Selecting from crystals of four elements by longitudinal speed of sound

Among 14 crystals of four elements, one with a longitudinal speed of sound of 5.426 km/s, within 0.100 km/s, is sought. Candidates are calculated one at a time with SevenNet-0 in SevenNet 0.13.0.

Earlier calculations supply the mean nearest-neighbour distance of the candidates, which the table below collects.

| candidate | mean nearest-neighbour distance (Å) |
|---|---|
| TiMoSi2Ge2 (F222) | 2.5717 |
| Na2PrTe2F (Cmmm) | 2.8554 |
| Mg2ZrTiO6 (R3) | 2.0106 |
| Na5Li3HfO6 (R3) | 2.0991 |
| Cd3HgSeS3 (P3m1) | 2.5971 |
| FeNiPtIr (P2/m) | 2.6164 |
| ZrTiW2Si4 (Pmm2) | 2.5856 |
| Ba8ZrHfO12 (R-3) | 2.3797 |
| YAlIn2N4 (Cmmm) | 2.2428 |
| AlIn3BP5 (Cm) | 2.2830 |
| MgZn3Cd2O6 (R3) | 2.0285 |
| Mn2HgTe2Se (P3m1) | 2.6847 |
| Zn4Te2SeS (C2/m) | 2.6989 |
| Ba2TaAlO6 (Fm-3m) | 2.1729 |

In crystals of four elements, as earlier results show, the longitudinal speed of sound mostly falls as the mean nearest-neighbour distance rises, being lower where the mean nearest-neighbour distance is larger, and the choice follows this.

The first candidate is Na2PrTe2F, with a longitudinal speed of sound of 3.519 km/s. This result is too low, so a crystal with a smaller mean nearest-neighbour distance is taken next: TiMoSi2Ge2, with a mean nearest-neighbour distance of 2.5717 Å. It gives 5.856 km/s. A linear estimate from the last two results places the target near a mean nearest-neighbour distance of 2.6239 Å. The closest remaining candidate is FeNiPtIr (2.6164 Å), which gives 4.556 km/s. Since the result is too low, ZrTiW2Si4 is taken next, with its smaller mean nearest-neighbour distance of 2.5856 Å. It gives 5.427 km/s. The result meets the target of 5.426 km/s within the tolerance, so this is the crystal sought.